Ionisation energy across films with (010) faces

Which of 15 films with (010) faces has an ionisation energy of 4.40 eV, within 0.10 eV? Candidates are calculated one at a time with PBEsol in Quantum ESPRESSO 7.5. Previous calculations give these band gaps for the candidates.

```
candidate        crystal structure              film  band gap (eV)
ZnSiN2(010)                 Pna2_1             9.4 Å          2.518
BaSrI2F2(010)               P2_1/m             6.8 Å          4.036
ZnCd3Se2S2(010)                 Cm             6.2 Å          1.974
GaIn3N4(010)                    Cm             6.9 Å          0.674
AlGaInP3(010)                   Cm             7.9 Å          1.280
KLaC2O6(010)                    Cm             7.8 Å          4.234
Ti2N2O(010)                     Cc             5.1 Å          1.747
TaAlO4(010)                   Pbcn             5.6 Å          4.456
Si3Sn(010)                    Fmm2  14.4 Å, H-capped          0.398
Al2GaN3(010)                  Imm2             4.7 Å          1.524
SiGeAs2O(010)                   Cc            12.7 Å          0.835
PbF2(010)                     Pnma             9.6 Å          4.178
Li2NbSbO6(010)                Amm2            13.3 Å          1.669
ScIn2Cu3O6(010)               C2/m             9.8 Å          0.687
ZnGeN2(010)                 P2_1/c             6.4 Å          1.540
```

Previous data on films with (010) faces link a larger band gap to a higher ionisation energy in most cases, and that steers which candidate comes next.

Ti2N2O(010) is calculated first and gives 5.96 eV.

Too high. Next is GaIn3N4(010), which has a smaller band gap (0.674 eV), giving 5.46 eV.

With the value too high, Si3Sn(010) comes next for its smaller band gap of 0.398 eV, and it gives 4.35 eV.

Found it. This crystal meets the tolerance after three runs.